The task is to pick, from 14 point defects in crystals that contain phosphorus, a crystal with a maximum gap near the Fermi level of 2.3 eV within 0.1 eV. We calculate the maximum gap near the Fermi level with LDA in Quantum ESPRESSO, one candidate at a time. For each candidate the distance to the site's neighbours is already known from earlier calculations. These values are collected below.

| candidate | crystal structure | defect | mean distance to neighbours (Å) |
|---|---|---|---|
| Ca4P2O | Fmmm | F-doped, +1.5% biaxial strain in the (110) plane, cell of 35 atoms | 2.25 |
| CsZnBP2O8 | P-1 | As-doped, cell of 26 atoms | 1.71 |
| GaIn5P6 | Pm | Zn-doped, cell of 24 atoms | 2.34 |
| GaIn2AsP2 | P3m1 | Cd-doped, cell of 24 atoms | 2.55 |
| RuP4 | P-1 | 8.33% Si | 2.32 |
| Al2AsP | P-4m2 | Se-doped, cell of 32 atoms | 2.52 |
| BPS4 | I222 | 25% Ge, +2.4% biaxial strain in the (001) plane | 2.21 |
| Al2In2As3P | Pm | 12.5% Pb | 2.73 |
| Ga5As4P | I-4 | In-doped, cell of 30 atoms | 2.57 |
| SbPO5 | C2/c | Cl-doped, cell of 28 atoms | 2.02 |
| Al4Ga2As5P | P3m1 | Ge-doped, cell of 36 atoms | 2.41 |
| Li2ZnCdP2 | R3m | Pd-doped, +2% biaxial strain in the (0001) plane, cell of 24 atoms | 2.47 |
| AlIn3As3P | R3m | 8.33% Mg | 2.52 |
| Al3Ga3As5P | P3m1 | Te-doped, cell of 48 atoms | 2.65 |

Earlier results for point defects in crystals that contain phosphorus show that those with a larger distance to the site's neighbours mostly have a smaller maximum gap near the Fermi level. This guides the choice of the next candidate.

The first candidate is Al2In2As3P with 12.5% Pb, and its maximum gap near the Fermi level comes out as 0.3 eV. The result is too low. Following the rule of thumb, we pick F-doped Ca4P2O, which has a smaller distance to the site's neighbours of 2.25 Å, and obtain 1.2 eV. This is too low, so we turn to a crystal with a smaller distance to the site's neighbours: Cl-doped SbPO5, with 2.02 Å. It gives 2.3 eV. That settles the search: this crystal is the one that was looked for.